At which strain along [010] under uniaxial stress does the transverse strain of Fe2Ni3Pt3 (Cmmm) hit 1.276 %, within 0.100 %? We find out by running MACE-MPA-0 calculations in MACE 0.3.16. We can run the calculations at -3, -1.5, +1.5 and +3 % and at no other settings.

Starting point: −1.5 %, which gives 0.609 %.

So far the result is too low. We know that a crystal that is stretched in one direction usually shrinks across it, so that points to −3 % as the next setting. It gives 1.277 %. Close enough to the target of 1.276 %, so we are done after two runs.